# Screening crystals of space group I-4 for a wanted bulk modulus

Which of these 8 crystals of space group I-4 has a bulk modulus of 55.3 GPa, to within 4.0 GPa? We work through them one at a time with PET-OMat-S in UPET. The following table collects the mean nearest-neighbour distance of the candidates from earlier calculations.

```
candidate    mean nearest-neighbour distance (Å)
ScAl2GaN4                                  1.944
Ga5As4P                                    2.442
AlInAg2Te4                                 2.724
NaLaW2Se8                                  2.475
VBi2AsO8                                   1.863
ZnAgAuGeTe4                                2.702
Mg2SiSnN4                                  1.898
In2HgS4                                    2.517
```

For crystals of space group I-4, earlier results show a bulk modulus that is mostly lower where the mean nearest-neighbour distance is larger. We let this guide which candidate to try. First up is VBi2AsO8, with a result of 128.5 GPa. That is too high, so next we take a crystal with a larger mean nearest-neighbour distance: Ga5As4P, whose mean nearest-neighbour distance is 2.442 Å. It gives 63.0 GPa. Fitting a straight line to the last two results gives an estimated mean nearest-neighbour distance of 2.510 Å. In2HgS4, at 2.517 Å, is the best match left. It yields 27.2 GPa. From the two latest results, a straight line gives a mean nearest-neighbour distance of roughly 2.458 Å. Among those left, NaLaW2Se8 is nearest with 2.475 Å, and its result is 30.0 GPa. No crystal was found in this search. The rule we followed, read together with the values calculated so far, puts the mean nearest-neighbour distance of the wanted crystal between 2.442 Å and 2.475 Å. We have no untried candidate in that interval, so the search stops. Of everything computed, Ga5As4P came nearest, with 63.0 GPa.